## A search among crystals of space group P2/m for a wanted minimum direct gap

The task is to find, among 9 crystals of space group P2/m, one whose minimum direct gap equals 0.801 eV within 0.070 eV. Calculations with r2SCAN in the unnamed code are done one candidate at a time. The crystal structures had been relaxed beforehand with PBE+D3(BJ). Each candidate is listed with its mean atomic mass, which is known beforehand.

```json
[
  {"candidate": "TaSbBr8", "mean atomic mass (u)": 94.19},
  {"candidate": "YCuCl4", "mean atomic mass (u)": 49.04},
  {"candidate": "Sb2TeSeS", "mean atomic mass (u)": 96.43},
  {"candidate": "TaSbCl8", "mean atomic mass (u)": 58.63},
  {"candidate": "AlCuCl4", "mean atomic mass (u)": 38.72},
  {"candidate": "ScCuCl4", "mean atomic mass (u)": 41.72},
  {"candidate": "TaSbF8", "mean atomic mass (u)": 45.47},
  {"candidate": "GaCuCl4", "mean atomic mass (u)": 45.84},
  {"candidate": "InCuCl4", "mean atomic mass (u)": 53.36}
]
```

For crystals of space group P2/m, earlier results indicate that the mean atomic mass and the minimum direct gap tend to move in opposite directions. This informs which candidate to try.

The starting candidate is TaSbF8. The value obtained is 2.884 eV. This is too high. The next candidate should have a higher mean atomic mass. We take Sb2TeSeS, with a mean atomic mass of 96.43 u. It gives 0.621 eV. Drawing a straight line through the last two points, we expect the target at a mean atomic mass of roughly 92.38 u. We take TaSbBr8 (94.19 u), the nearest remaining. The result is 0.518 eV. This result for TaSbBr8 runs against the rule of thumb. Other factors besides the mean atomic mass play a part. The search proceeds. Since the value lies below the target, we choose TaSbCl8, a crystal with a lower mean atomic mass (58.63 u). It returns 0.843 eV. The result matches the target of 0.801 eV. This crystal is the one sought.